Among 15 films with (001) faces, I looked for one with an electron affinity of 3.4 eV to within 0.2 eV, running rSCAN in VASP 6.6.1 on one candidate after the other. These runs start from structures that had already been relaxed with r2SCAN. Earlier calculations give the band gap for every candidate, listed below.

\begin{tabular}{lrrr}
\hline
candidate & crystal structure & film & band gap (eV) \\
\hline
GeO2(001) & P4\_12\_12 & 9.0 Å & 2.73 \\
SrH2(001) & Pnma & 10.8 Å & 3.45 \\
NaH(001) & rock salt & 12.0 Å & 3.69 \\
MgHf2O5(001) & Cmcm & 10.4 Å & 4.13 \\
CsRb2I3(001) & – & 12 Å, Rb at the surface & 4.20 \\
CaCl2(001) & Pnnm & 4.1 Å & 6.22 \\
CsAg2I3(001) & – & 12 Å, Ag at the surface & 1.22 \\
MgO(001) & rock salt & 12.6 Å & 4.29 \\
SnO2(001) & Pbcn & 10.5 Å & 1.09 \\
LiScO2(001) & P4\_12\_12 & 9.9 Å & 3.89 \\
AgReO4(001) & I4\_1/a & 11.6 Å & 2.21 \\
CsK2I3(001) & – & 12 Å, K at the surface & 4.07 \\
InCl(001) & Cmcm & 13.4 Å & 1.95 \\
BaWO4(001) & I4\_1/a & 12.5 Å & 4.98 \\
CdCl2(001) & Pnnm & 9.7 Å & 3.03 \\
\hline
\end{tabular}

For films with (001) faces, earlier results link a larger band gap to a smaller electron affinity in most cases. This is used to pick the next candidate.

Starting with SrH2(001), the calculated electron affinity is 1.2 eV.

To bring the value up, the next candidate has a smaller band gap: InCl(001) (1.95 eV). The result is 3.3 eV.

The search ends with InCl(001), whose value of 3.3 eV is within tolerance. It took two runs.